The task is to pick out, from 12 crystals of space group P2_1/m, a crystal whose minimum direct gap is 3.078 eV within 0.200 eV. Candidates are run one after another with PBEsol in Quantum ESPRESSO. Table of mean nearest-neighbour distances for the candidates, taken from earlier calculations:

| candidate | mean nearest-neighbour distance (Å) |
|---|---|
| La2Si2O7 | 1.7620 |
| BaCSNCl | 1.9923 |
| MgSnO2 | 2.0357 |
| Sc3AlN4 | 2.1582 |
| BaSeO3 | 1.9172 |
| NaClO3 | 1.6934 |
| LaCN2Cl | 1.8444 |
| ZrSiO4 | 1.7387 |
| HfTiS4 | 2.4656 |
| NaHS | 1.7752 |
| KIO3 | 2.0225 |
| BaSO3 | 1.7846 |

In earlier results for crystals of space group P2_1/m, a smaller minimum direct gap was mostly found together with a larger mean nearest-neighbour distance. This steers the choice.

Started with Sc3AlN4. Its minimum direct gap comes out at 0.193 eV.

Going to a smaller mean nearest-neighbour distance because the value is too low: ZrSiO4, mean nearest-neighbour distance 1.7387 Å, result 4.285 eV.

The last two results, joined by a straight line, meet the target at a mean nearest-neighbour distance of about 1.8624 Å. Of the remaining crystals, LaCN2Cl (1.8444 Å) is closest. It gives 3.655 eV.

Linear estimate from the last two results: target near a mean nearest-neighbour distance of 1.9412 Å. Closest remaining candidate is BaSeO3 (1.9172 Å). Result: 3.790 eV.

The result for BaSeO3 runs counter to the rule and away from the target, which shows the mean nearest-neighbour distance is not all that matters. The search goes on. Since the last result is too high, tried KIO3 (a larger mean nearest-neighbour distance, 2.0225 Å) and got 3.052 eV.

This crystal meets the target of 3.078 eV. Search ended after five runs.